### Dependence of the mean nearest-neighbour distance of La2O3 (P6/mmm) on biaxial strain in the (0001) plane

Calculations with PBE in CP2K 2026.2 were used to establish at which biaxial strain in the (0001) plane the mean nearest-neighbour distance of La2O3 (P6/mmm) comes to 2.497 Å, with a tolerance of 0.002 Å. No settings other than -2, -1, 0, +1 and +2 % are accessible in the calculations.

Starting at 0 % gave 2.475 Å. It is known that stretching a crystal usually moves its atoms apart. Because the current value is too low, +1 % was chosen next, and it yielded 2.486 Å.

A linear estimate from the last two results places the target near +2.0 %. The closest available setting is +2 %, which gave 2.496 Å. The target is thus reached at +2 %, with 2.496 Å, after three runs.